The aim was to find which of 12 crystals that contain titanium had a Debye temperature of 1050 K, within 10 K. The Debye temperature was calculated with PBE in the unnamed code, one candidate at a time.

The following table gives the volume per atom of the candidates, as found in earlier calculations.

```
candidate	volume per atom (Å³)
TiPN3 (Amm2)	13.0
TiNbAl2Ru4 (R-3m)	14.5
TiNbMo2 (Imm2)	16.4
TiAg2MoO6 (P4/mmm)	12.0
CaTiSeO2 (P3m1)	15.1
TiWC2 (P4/mmm)	10.2
Cs2TiCl6 (Fm-3m)	33.1
HfTiSi2Ge2 (F222)	16.2
CaMgTi2P4 (P4/mmm)	18.0
Ti2MnB6 (R-3m)	8.3
KScTi2O6 (Fm-3m)	11.6
SrTiO3 (cubic perovskite)	12.2
```

For crystals that contain titanium, earlier results showed that the Debye temperature was mostly lower where the volume per atom was larger. The search made use of this.

The first candidate, HfTiSi2Ge2, gave a Debye temperature of 461 K. A result that low called for a smaller volume per atom. The next candidate, Ti2MnB6, with a volume per atom of 8.3 Å³, gave 1057 K. The result matched the target of 1050 K within the tolerance, so this crystal was the one sought.